The effective hole mass across crystals of space group I-4m2 that contain arsenic and the search for a chosen value

Which of 10 crystals of space group I-4m2 that contain arsenic reaches an effective hole mass of 0.119 mₑ, within 0.006 mₑ? To answer this, the effective hole mass is calculated with PBE in Quantum ESPRESSO, one candidate after another. Earlier calculations have already provided the band gap for every candidate, and these values are collected below.

| candidate | band gap (eV) |
|---|---|
| Al3SbAs2 | 1.1 |
| Ga2InAsP2 | 0.5 |
| Al2GaSbAs2 | 0.8 |
| Al3As2P | 1.5 |
| Ga5As4P | 0.4 |
| Sc2AsPO8 | 3.9 |
| Al3Ga2As5 | 1.0 |
| Al2Ga3As5 | 0.7 |
| AlGa2As3 | 0.6 |
| AlGa2As2P | 1.1 |

The choice of candidates is guided by earlier results for crystals of space group I-4m2 that contain arsenic, in which the effective hole mass is mostly larger where the band gap is larger.

The search begins with Sc2AsPO8, whose effective hole mass comes out as 3.335 mₑ. Because the value exceeds the target, Al2Ga3As5 is tried next, since its band gap of 0.7 eV is smaller. It returns 0.118 mₑ. This crystal is therefore the one that was sought, and the search ends here.